The search covers 14 crystals that contain selenium and looks for a volume per atom of 18.51 Å³ within 0.50 Å³. Each candidate is calculated in turn with PBE in GPAW 26.7.0.

The mean atomic mass of each candidate is already known:

```
candidate             mean atomic mass (u)
MgZnCdSe3 (P3m1)                        73
InAuTeSe (R3m)                         130
In4Te2SeS (Pm)                         103
Cd3HgSeS3 (P3m1)                        89
GaInSe3 (P6_3/mmc)                      84
Cu2Se (antifluorite)                    69
MnZnSe2 (R3m)                           70
Ba2Sr2TeSe3 (P4mm)                     102
Sn4SeS3 (Pm-3m)                         81
Li3TlTeSe2 (P4/mmm)                     73
Mg2ScSe3F (P-6m2)                       50
MgCdHg2Se4 (Pmm2)                      107
NaLaTeSe (R3m)                          92
Mg4Te3Se (P-4m2)                        70
```

The choice is guided by earlier results for crystals that contain selenium: a higher mean atomic mass there mostly comes with a larger volume per atom. InAuTeSe comes first and gives 32.15 Å³. This is too high, so the next candidate has a lower mean atomic mass: Sn4SeS3, with 81 u. It gives 25.55 Å³. Next, with a lower mean atomic mass: Mg2ScSe3F (50 u), giving 18.73 Å³. The search stops here, since this crystal matches 18.51 Å³.